**A target transverse speed of sound among crystals that contain tin**

The aim is to find, among 12 crystals that contain tin, one with a transverse speed of sound of 2.10 km/s, within 0.10 km/s. Candidates are calculated one by one with PBEsol in VASP 6.6.1.

The table lists the known mean atomic mass for each candidate.

```
candidate   structure  mean atomic mass (u)
AuSn             Cmmm                157.84
ZnSn3S4         Pm-3m                 68.72
SnSiO4           Cmmm                 35.13
Cs2SnBr5Cl       I4mm                 91.06
Si3Sn2C          P321                 55.61
SnPb3S4          Cmmm                108.57
Ca6SiSnO2      P4/mmm                 41.93
Ni4CuAgSn2     P4/mmm                 80.45
SnPb3Te3Se     P4/mmm                150.26
ZnGeSn2O6          R3                 47.14
Cd2SnPbP4         I-4                 84.33
SnC         rock salt                 65.36
```

Earlier results for crystals that contain tin show that those with a higher mean atomic mass mostly have a lower transverse speed of sound. This guides the choice of candidate. For SnSiO4, the first candidate, the transverse speed of sound comes out as 4.67 km/s. The result exceeds the target, so a crystal with a higher mean atomic mass follows. SnPb3S4, with 108.57 u, gives 2.13 km/s. That matches 2.10 km/s within the tolerance. The search stops after two runs.